Our target is a Fermi velocity of 3.9 ×10⁵ m/s for TiS2 (CdI2 type), with a tolerance of 0.1 ×10⁵ m/s. The setting we vary is the biaxial strain in the (0001) plane, and each run uses LDA (VWN) in FLEUR. The relaxation of the structures was carried out with PBE+D3(BJ), before the calculations reported here. The workflow can run calculations only at -1.5, 0, +1.5 and +3 %.

The search begins with a run at 0 %, which gives 3.6 ×10⁵ m/s.
This is below the target, and one run does not show which way to go, so a second run is made at +3 %. It gives 2.9 ×10⁵ m/s.
The linear estimate from the last two runs is about −1.3 %, so the next run is at −1.5 %, the nearest available setting. It gives 3.9 ×10⁵ m/s.
The result is within the tolerance, which ends the search.